Calculations with PBEsol in VASP 6.6.1, one candidate at a time, look for an effective hole mass of 0.414 mₑ within 0.080 mₑ among 14 crystals that contain indium.

From previous calculations, the candidates have the following band gaps:

| candidate | band gap (eV) |
|---|---|
| YSc2In2N5 (Cmcm) | 0.5 |
| YGaIn4N6 (P3) | 0.7 |
| AlGaInP3 (Pm) | 1.2 |
| GaInBi2O6 (P-6m2) | 1.3 |
| ScInO3 (R3m) | 2.2 |
| Al3Ga2In3N8 (Pm) | 1.1 |
| Al2Ga2InP5 (Imm2) | 1.3 |
| YInSi2O7 (C2) | 3.6 |
| AlGaIn4N6 (P3) | 0.4 |
| Cs2ScInH6 (Fm-3m) | 1.0 |
| ZnIn4P4S (R3m) | 0.5 |
| InAlSb2 (R3m) | 0.4 |
| InTlTeS4 (I-4) | 1.0 |
| InSnPS6 (R3) | 0.7 |

Among crystals that contain indium, those with a larger band gap have mostly had a larger effective hole mass in earlier results, which guides the search. Starting with Cs2ScInH6: effective hole mass 0.641 mₑ. The result is too high, which points to a smaller band gap. The next candidate is therefore YGaIn4N6, with a band gap of 0.7 eV, and it gives 2.144 mₑ. Against the rule of thumb, the result for YGaIn4N6 moved away from the target. Band gap alone does not decide it. Search continues. Since the result exceeds the target, I choose AlGaIn4N6, with a smaller band gap of 0.4 eV. It yields 0.196 mₑ. Since the target is undershot, the next candidate is YSc2In2N5, whose band gap is larger at 0.5 eV, and it returns 0.362 mₑ. This crystal is the one looked for, and the search ends here.